Which biaxial strain in the (001) plane gives MnFeNiPt (Pmmm) a volume per atom of 13.11 Å³, within 0.01 Å³? We address this with PET-OMat-S calculations in UPET 0.3.1. Calculations are available only at 0, +0.5, +1 and +1.5 %.

The first run, at 0 %, gives 12.94 Å³. The result to date is too low. The next step follows from the fact that stretching a crystal usually gives it more volume. Setting +0.5 % gives 13.00 Å³.

The last two runs define a straight line. This line meets the target at about +1.42 %. We use +1.5 %, the nearest available setting, and obtain 13.11 Å³. The search is complete after three runs, as this result lies within the tolerance.